## Which of the crystals of space group Fm-3m meets the net spin moment per atom requirement

Among 9 crystals of space group Fm-3m, the task is to find one with a net spin moment per atom of 0.331 μB, within 0.050 μB. The net spin moment per atom is calculated with LDA in VASP, one candidate at a time. Before these calculations, the structures were relaxed with PBEsol. The following table gives the density of states near the Fermi level of the candidates, based on earlier calculations.

| candidate | DOS within 0.2 eV of the Fermi level (states/eV per atom) |
|---|---|
| Ba2TaRuO6 | 0.39 |
| BaSrRu2O6 | 0.81 |
| Sr2NiMoSe6 | 0.89 |
| Mn3Si | 1.25 |
| GaFe3 | 0.90 |
| Ba2FePbO6 | 0.24 |
| Fe3Si | 1.03 |
| Cd2MoSiO6 | 0.44 |
| Co7Pt | 1.26 |

Among crystals of space group Fm-3m, a higher density of states near the Fermi level has mostly gone together with a larger net spin moment per atom in earlier results, and the search uses this to choose the next candidate.

Starting with Cd2MoSiO6, the calculated net spin moment per atom is 0.098 μB. That is too low. A candidate with a higher density of states near the Fermi level is needed, so BaSrRu2O6 (0.81 states/eV per atom) comes next and gives 0.205 μB. A linear estimate puts the target at a density of states near the Fermi level of about 1.25 states/eV per atom. Of the remaining crystals, Mn3Si comes closest with 1.25 states/eV per atom, and its calculation gives 0.325 μB. The result lies within the tolerance, which makes this the crystal the search set out to find.